The pressure required for a set lattice parameter a in Ca3NCl3 (Pm-3m)

Problem: find the pressure for which the lattice parameter a of Ca3NCl3 (Pm-3m) equals 5.3328 Å within a tolerance of 0.0030 Å. Calculations use PET-MAD-S 1.6+D3(BJ) in UPET. Consider only 0, 0.5, 1 and 2 GPa, since runs at any other setting are not possible here.

The run at 0 GPa returns 5.3464 Å. With the value too high, the next setting is chosen on the side indicated by the fact that pressure usually shortens the lattice parameters. This is 1 GPa, and the result is 5.3161 Å. From the last two runs, a linear estimate gives 0.45 GPa. The run at the nearest setting, 0.5 GPa, yields 5.3309 Å. This meets the target: at 0.5 GPa the value is 5.3309 Å. The search took three runs.